Which of these 10 films that contain tellurium has an ionisation energy of 4.610 eV, give or take 0.040 eV? One candidate at a time, PBE calculations in VASP 6.6.1 answer that. Before these runs, all structures were relaxed with PBEsol. Here is the band gap for each candidate, taken from earlier calculations:

```
candidate           crystal structure                    film  band gap (eV)
CdHgTeS(11-20)                    R3m                   8.7 Å           0.94
GeSnTeS(11-20)                    R3m                   8.3 Å           0.69
GePb4Te4Se(11-20)                 R3m                   8.8 Å           0.79
GeSnTeSe(11-20)                   R3m                   8.3 Å           0.60
SnPb4TeSe4(11-20)                 R3m                   6.5 Å           0.44
ZrGeTe4(110)                   Cmc2_1                  11.5 Å           0.50
YAgTe2(100)                   P-42_1m                  17.3 Å           0.67
Sc2GeTe4(100)                   I-4m2                   5.8 Å           0.69
Pb2TeS(010)                      C2/m                  11.0 Å           0.22
Zn2Cd2Te3Se(11-20)                  –  9 Å, Se at the surface           1.49
```

The choice is guided by a trend seen in earlier results for films that contain tellurium: a larger band gap mostly goes with a higher ionisation energy. The first candidate is GePb4Te4Se(11-20), and its ionisation energy comes out as 4.689 eV. That is too high, so a crystal with a smaller band gap comes next: GeSnTeS(11-20), whose band gap is 0.69 eV. It gives 4.647 eV. With that, the search is over, since this crystal meets the target within tolerance.